# Which pressure brings LiCrS2 (C2/m) to the target maximum atomic spin moment?

Using PBEsol in CP2K, we look for the pressure at which LiCrS2 (C2/m) has a maximum atomic spin moment of 2.929 μB, give or take 0.005 μB. We can only run the calculation at 0, 1.5, 3 and 6 GPa.

The starting point is 0 GPa, with a result of 3.023 μB. A first run at the outermost setting gave a value that was too high. The only way to go from there is toward the other end, so we tried 1.5 GPa next and got 2.999 μB. The linear estimate from the last two runs is about 5.9 GPa. The nearest setting we can use is 6 GPa, and it gives 2.932 μB. This is close enough to the target of 2.929 μB, and the search ends after three runs.

For reference, here are all the runs described above, in the order we made them.

```
pressure (GPa)  max. spin moment of an atom (μB)
0                                          3.023
1.5                                        2.999
6                                          2.932
```